For 10 crystals of space group P2_1 that contain silicon, PBE calculations in VASP determine the bulk modulus one crystal at a time until one matches 208.25 GPa within 5.00 GPa.

Each candidate already has a formation energy from earlier calculations. The table collects these values.

<table>
<tr><th>candidate</th><th>formation energy (eV/atom)</th></tr>
<tr><td>HfSiN2O</td><td>-1.83</td></tr>
<tr><td>FeNiSi2</td><td>-0.53</td></tr>
<tr><td>PtRuSiGe</td><td>-0.38</td></tr>
<tr><td>NiRuSi2</td><td>-0.60</td></tr>
<tr><td>Ir2SiGe</td><td>-0.34</td></tr>
<tr><td>NiRuSiGe</td><td>-0.42</td></tr>
<tr><td>TiSiN2O</td><td>-1.71</td></tr>
<tr><td>CoIrSi2</td><td>-0.57</td></tr>
<tr><td>ZrSiN2O</td><td>-1.77</td></tr>
<tr><td>CoIrSiGe</td><td>-0.36</td></tr>
</table>

Among crystals of space group P2_1 that contain silicon, a higher formation energy mostly goes with a higher bulk modulus, according to earlier results. The search uses this to pick candidates. The search begins with TiSiN2O, which gives 107.58 GPa. That is too low, so the next candidate has a higher formation energy: FeNiSi2, at -0.53 eV/atom. It gives 207.80 GPa. This crystal meets the target, and the search ends.